In search of the right pressure: the density of LaFeAsO (P4/nmm)

My question here is simple: what pressure brings the density of LaFeAsO (P4/nmm) to 7.32 g/cm³, give or take 0.04 g/cm³? To find out, I ran PBEsol calculations in the unnamed code. The settings available to me were limited to -2, -1, 0, 0.3, 0.7, 1.5, 3, 5, 7.5 and 10 GPa.

I began with 0 GPa, which gives 7.11 g/cm³. So far the value was too low. It is well established that pressure raises the density, so the next setting to try was 5 GPa, and it gave 7.44 g/cm³. The linear estimate from the last two runs is about 3.18 GPa. The nearest setting I can use is 3 GPa, which gives 7.32 g/cm³. Since this is within the tolerance, there was no need for another run.

Laid out in one place, and in the order in which they were made, the runs look like this.

| pressure (GPa) | density (g/cm³) |
|---|---|
| 0 | 7.11 |
| 5 | 7.44 |
| 3 | 7.32 |